### Formation energy across crystals that contain bismuth: search for a target value

This search looks through 13 crystals that contain bismuth for a formation energy of -1.5160 eV/atom, within 0.1000 eV/atom. I ran PBE calculations in VASP 6.6.1 for one candidate after another.

Known mean atomic mass of the candidates:

```json
[
  {"candidate": "Na2BiSbTeS3", "structure": "Cm", "mean atomic mass (u)": 75.06},
  {"candidate": "LuAl2BiO6", "structure": "R3", "mean atomic mass (u)": 53.39},
  {"candidate": "TmCrBiSb2", "structure": "Pbcm", "mean atomic mass (u)": 134.69},
  {"candidate": "Bi2Sb2PClO4", "structure": "Cm", "mean atomic mass (u)": 79.19},
  {"candidate": "InCu3AuBi", "structure": "P-6m2", "mean atomic mass (u)": 118.57},
  {"candidate": "HgGeBiSb", "structure": "R3m", "mean atomic mass (u)": 150.99},
  {"candidate": "ScBiO3", "structure": "Pmm2", "mean atomic mass (u)": 60.39},
  {"candidate": "Tm5Ni2Bi", "structure": "I4/mcm", "mean atomic mass (u)": 146.38},
  {"candidate": "Cr2BiPO6", "structure": "R3", "mean atomic mass (u)": 43.99},
  {"candidate": "AlFeBi2O6", "structure": "P4/mmm", "mean atomic mass (u)": 59.68},
  {"candidate": "Hf3Bi2S3", "structure": "P-62m", "mean atomic mass (u)": 131.20},
  {"candidate": "PbBi", "structure": "P4/mmm", "mean atomic mass (u)": 208.09},
  {"candidate": "Al3In3Bi2SbAs3", "structure": "Cm", "mean atomic mass (u)": 99.16}
]
```

I guide the choice by a trend seen in earlier results for crystals that contain bismuth: those with a higher mean atomic mass mostly have a higher formation energy.

Starting candidate: LuAl2BiO6, result -2.6413 eV/atom.

The result is below the target. Next came Al3In3Bi2SbAs3, with a higher mean atomic mass of 99.16 u, which gave -0.0954 eV/atom.

Linear estimate: mean atomic mass of about 73.62 u. Nearest remaining candidate: Na2BiSbTeS3, 75.06 u. Result: -0.6195 eV/atom.

Since the value exceeds the target, I took AlFeBi2O6, whose mean atomic mass is lower at 59.68 u. The result was -1.5165 eV/atom.

With this result inside the tolerance, I have found the crystal, after four runs.